# A target longitudinal speed of sound among crystals of three elements

We look for a crystal with a longitudinal speed of sound of 5.07 km/s, give or take 0.10 km/s, among 10 crystals of three elements. Each candidate is calculated in turn with MACE-MPA-0 in MACE.

We start from results that are already available. Earlier calculations give the following values of mean nearest-neighbour distance for the candidates.

<table>
<tr><th>candidate</th><th>structure</th><th>mean nearest-neighbour distance (Å)</th></tr>
<tr><td>GeSn3O8</td><td>P2/m</td><td>2.0094</td></tr>
<tr><td>Sr4Bi2O</td><td>I4/mmm</td><td>2.8970</td></tr>
<tr><td>W3SiGe5</td><td>Fmm2</td><td>2.6520</td></tr>
<tr><td>Zr2InSi</td><td>P6_3/mmc</td><td>2.7425</td></tr>
<tr><td>TiZnN2</td><td>I-42d</td><td>1.9677</td></tr>
<tr><td>ZnPb3Se4</td><td>Pm-3m</td><td>3.0266</td></tr>
<tr><td>Zr2BC</td><td>P4/mmm</td><td>2.4046</td></tr>
<tr><td>Be4TeS7</td><td>F-43m</td><td>2.1300</td></tr>
<tr><td>Li2TiAl</td><td>Heusler</td><td>2.6686</td></tr>
<tr><td>MgBe4Au3</td><td>R3</td><td>2.4344</td></tr>
</table>

In crystals of three elements, as earlier results show, the longitudinal speed of sound mostly decreases as the mean nearest-neighbour distance becomes larger. This served as our guide in the search. The search begins with GeSn3O8. Its longitudinal speed of sound is 6.85 km/s. Since the value is too high, the next choice is Zr2BC, with a larger mean nearest-neighbour distance of 2.4046 Å. Its result is 7.89 km/s. The result for Zr2BC moved away from the target, against the rule of thumb, so the mean nearest-neighbour distance is not all that counts. We continue the search. To bring the value down, we take ZnPb3Se4, which has a larger mean nearest-neighbour distance (3.0266 Å). This gives 3.17 km/s. A linear estimate from the last two results gives a mean nearest-neighbour distance of about 2.7762 Å. The closest remaining candidate is Zr2InSi, at 2.7425 Å. It gives 5.04 km/s. Since this crystal meets the target, we stop here.